### Finding a crystal with a chosen band gap among crystals of space group C2

The band gap of 14 crystals of space group C2 is to be calculated with PBE in VASP 6.6.1, one candidate at a time, until one meets 2.5 eV within 0.2 eV. For each candidate, the mean nearest-neighbour distance has already been calculated, and these values are collected in the following table.

```
candidate      mean nearest-neighbour distance (Å)
TiSi3O8                                     1.6430
HfTaSi2Ge2                                  2.6381
SnO2                                        1.9648
MgHfTa2O8                                   1.9516
Lu2Y2S5O                                    2.4865
HfTiSi3Ge                                   2.6205
AlGaN2O8                                    1.4575
MgSc3HfIn3O12                               2.0187
Na2BiSbO4                                   2.1425
YSc2Ga2InN6                                 2.1859
TaNbP2                                      2.5354
TaNbSb2                                     2.8016
In2Cu2Se3S                                  2.4204
AuB3O6                                      1.4462
```

Since earlier results for crystals of space group C2 show a larger mean nearest-neighbour distance mostly accompanying a smaller band gap, the search among them relied on this tendency.

1. The first candidate is TaNbSb2, whose band gap comes out as 0.0 eV.
2. The value falls short of the target, so the next candidate has a smaller mean nearest-neighbour distance. This is Na2BiSbO4, with 2.1425 Å, and it gives 1.2 eV.
3. Since the result lies below the target, we turn to a crystal with a smaller mean nearest-neighbour distance, namely MgHfTa2O8 (1.9516 Å), which yields 3.8 eV.
4. A linear estimate from the last two results places the target near a mean nearest-neighbour distance of 2.0471 Å, so we take MgSc3HfIn3O12, the closest remaining candidate at 2.0187 Å, which yields 2.5 eV.

The search thus ends with this crystal as the one that was sought.